**Selecting one of the crystals that contain arsenic by its minimum direct gap**

With PBEsol in Elk 10.4.9, 13 crystals that contain arsenic are calculated one at a time until a minimum direct gap within 0.1 eV of 1.6 eV is found. The structures used here come from an earlier relaxation carried out with PBE.

The mean atomic mass of each candidate is already known and is listed below.

| candidate | structure | mean atomic mass (u) |
|---|---|---|
| Li3As | P6_3/mmc | 24 |
| Cs2AgAsCl6 | Fm-3m | 66 |
| AlAs | wurtzite | 51 |
| CaMgAsBr | Pmm2 | 55 |
| Al4SbAs3 | P-43m | 57 |
| NaBeAs | P6_3/mmc | 36 |
| Al2AsP | P3m1 | 40 |
| Ga4As3P | P-43m | 67 |
| V2MnCoAs2 | R3m | 61 |
| GaAlAs2 | R3m | 62 |
| Al3As2P | P3m1 | 44 |
| Al3SbAs2 | P3m1 | 59 |
| Ga2AsP | P3m1 | 61 |

Within crystals that contain arsenic, the mean atomic mass and the minimum direct gap have so far tended to move in opposite directions, those with a higher mean atomic mass mostly having a smaller minimum direct gap. This informs the selection.

Candidate 1: GaAlAs2. Result: 0.6 eV. Too low. Moving to a lower mean atomic mass, the search takes Al3As2P, whose mean atomic mass is 44 u, and obtains 1.9 eV. Linear estimate from the last two results: a mean atomic mass of about 48 u. The closest candidate left is AlAs, at 51 u, which gives 1.6 eV. This is the crystal that was sought, and the search ends.